# Identifying, among crystals that contain phosphorus, a crystal with the required minimum direct gap

Among 11 crystals that contain phosphorus, we seek one whose minimum direct gap is 1.5 eV within 0.1 eV, calculating candidates one by one with r2SCAN+rVV10 in VASP 6.6.1. The geometries used here are those obtained from an earlier relaxation with PBE. The table below gives the mean atomic mass of each candidate, which is known in advance.

```
candidate,structure,mean atomic mass (u)
GaIn3P4,P-43m,67
Ga4SbAsP2,Cm,67
Ga3SbAsP,Imm2,73
CdHgPCl,Pmm2,95
BP,zinc blende,21
AlIn3As2P2,R3m,73
In2AsP,Pmn2_1,84
Al3GaAs2P2,Fmm2,45
AlIn3P4,Cm,62
KSbP2O8,R-3,29
NbPO5,P4/nmm,29
```

Which candidate to try is decided with reference to crystals that contain phosphorus, for which earlier work shows that a higher mean atomic mass is mostly accompanied by a smaller minimum direct gap. For Al3GaAs2P2, the first crystal calculated, the minimum direct gap is 1.8 eV. To lower the result, a candidate with a higher mean atomic mass is needed, and AlIn3P4 (62 u) is calculated next, giving 1.4 eV. This is the crystal that was looked for, and no further candidates need be examined.